Sought here is the share of Pd replaced by Ni that gives YAlPd (P-62m) a formation energy of −0.6998 eV/atom within 0.0100 eV/atom. The values come from MACE-MPA-0 in MACE. Sampling is restricted to 0, 33.3, 66.7 and 100 %, with nothing in between.

The search begins at 100 %, with a result of −0.6056 eV/atom. Starting from an extreme setting gave a value that was too high. That leaves settings on one side only, and 33.3 % comes next, with a result of −0.7796 eV/atom. Drawing a straight line through the last two points puts the target near 64 %, so 66.7 % comes next and gives −0.7026 eV/atom. The target of −0.6998 eV/atom is met within the tolerance, and the search is complete after three runs.

The table gives every run in order of execution.

```
share replaced (%)  formation energy (eV/atom)
100                                    −0.6056
33.3                                   −0.7796
66.7                                   −0.7026
```